## Choosing among crystals of space group P-6m2 that contain chlorine to match a set elastic constant C44

We want to find, among 10 crystals of space group P-6m2 that contain chlorine, one with an elastic constant C44 of 4 GPa, give or take 1 GPa. Candidates are calculated one after another with PBEsol in VASP. The formation energy of each candidate is already known from earlier calculations and is listed below.

| candidate | formation energy (eV/atom) |
|---|---|
| RbBa2PCl2 | -1.69 |
| Cs3BrCl2 | -1.95 |
| Na3BrCl2 | -1.74 |
| Sn2SbCl | -0.31 |
| KSr2AsCl2 | -1.69 |
| Ca2BrCl3 | -2.20 |
| CsSr2AsCl2 | -1.70 |
| KPb2PCl2 | -0.90 |
| Mg2PCl | -0.95 |
| In3Br2Cl | -0.69 |

For crystals of space group P-6m2 that contain chlorine, previous results suggest that the elastic constant C44 is usually higher when the formation energy is higher. This steers the search.

The search begins with Mg2PCl, giving 27 GPa.

Too high, then, so we look for a lower formation energy and pick Ca2BrCl3 (-2.20 eV/atom). The result is 4 GPa.

Ca2BrCl3 meets the target with 4 GPa, after two runs in all.